**Determination of the strain along [1-100] under uniaxial stress at which Co3Ni2Si10 (R-3m) attains a prescribed mean nearest-neighbour distance**

It is asked at which strain along [1-100] under uniaxial stress the mean nearest-neighbour distance of Co3Ni2Si10 (R-3m) reaches 2.298 Å, within 0.001 Å. The question is answered by calculations with PET-OMat-S in UPET. The settings open to calculation are restricted to -3, -2, -1 and 0 %.

The starting point is -2 %, for which 2.295 Å is found. The value obtained so far is too low. Since stretching a crystal usually moves its atoms apart, the next run is made at 0 %, which gives 2.302 Å. If the last two runs are joined by a straight line, the target is reached at about -1.1 %. The nearest setting that can be used is -1 %, where the value is 2.298 Å. The deviation from the target of 2.298 Å is within the tolerance, so the search stops here, after three runs in all.